We now use VASP and BLYP+D3(BJ) to find out at what volume per atom the pressure of BeS (zinc blende) comes to −0.1 GPa, allowing a tolerance of 0.4 GPa. Only the following settings are available for the runs: 13.261, 13.814, 13.967 and 14.261 Å³.

Starting at 14.261 Å³, we obtain −3.3 GPa.

So far the value is too low. Since a smaller volume means a higher pressure, the next setting to try is 13.967 Å³, which gives −1.4 GPa.

If we draw a straight line through the last two results, it meets the target at roughly 13.77 Å³. We therefore run at 13.814 Å³, the closest available setting, and get −0.3 GPa.

This is within the tolerance, so the search ends here.